## Which biaxial strain in the (0001) plane gives VW3SeS7 (P3m1) the wanted mean nearest-neighbour distance

Search log for VW3SeS7 (P3m1): which biaxial strain in the (0001) plane gives a mean nearest-neighbour distance of 2.4102 Å, with a tolerance of 0.0020 Å? Each point is a PBE+D3(BJ) calculation in VASP 6.6.1. Available settings for the runs: -2.4, -1.2, 0, +1.2 and +2.4 %, and no others.

At 0 %, the first calculation returns 2.4017 Å.

Because stretching a crystal usually moves its atoms apart, a value that is too low means stepping toward +1.2 %. Result: 2.4103 Å.

This meets the tolerance. Search finished.